### Searching films that contain oxygen for a wanted work function

The task is to find, among 16 films that contain oxygen, a crystal with a work function of 3.0 eV within 0.1 eV. We calculate one candidate after another with PBEsol, using the unnamed plane-wave code. Each candidate's mean nearest-neighbour distance is known from earlier calculations. The values are as follows.

\begin{tabular}{lrrr}
\hline
candidate & crystal structure & film & mean nearest-neighbour distance (Å) \\
\hline
TiIr2WO8(010) & Immm & 9.7 Å & 1.92 \\
Sr2Fe2Se2OF2(100) & I4/mmm & 8.0 Å & 2.29 \\
AlWO4(010) & P2\_1/c & 4.5 Å & 1.81 \\
Ca2CuO3(100) & Immm & 8.1 Å & 1.99 \\
V2SO3(100) & – & 9 Å, S at the surface & 1.90 \\
NbO(110) & Pm-3m & 13.8 Å & 2.07 \\
Ti4CO(110) & I4\_1md & 9.9 Å & 2.06 \\
RuWO4(010) & Cmmm & 6.8 Å & 1.94 \\
Zr3O2(10-11) & – & 12 Å, Zr at the surface & 2.18 \\
Ti8Cr4C3O3(110) & – & 7 Å, Cr at the surface & 2.03 \\
WO2(001) & rutile & 8.0 Å & 1.96 \\
Mg9Zn4Cu2O15(100) & – & 13 Å, Cu at the surface & 2.02 \\
Ba3IrSO5(010) & – & 12 Å, S at the surface & 2.15 \\
NbWO4(100) & Cmmm & 10.5 Å & 1.95 \\
LaInO(100) & P4/nmm & 8.1 Å & 2.52 \\
NaMoO2(11-20) & R-3m & 8.5 Å & 2.10 \\
\hline
\end{tabular}

The choice follows a trend from earlier results. In films that contain oxygen, the work function is mostly smaller when the mean nearest-neighbour distance is larger.

The search opens with NbWO4(100), which gives 4.6 eV. Since the last value is too high, the next candidate is Zr3O2(10-11), with a larger mean nearest-neighbour distance of 2.18 Å. We obtain 2.9 eV. The result for Zr3O2(10-11), 2.9 eV, meets the target, and we stop after two runs.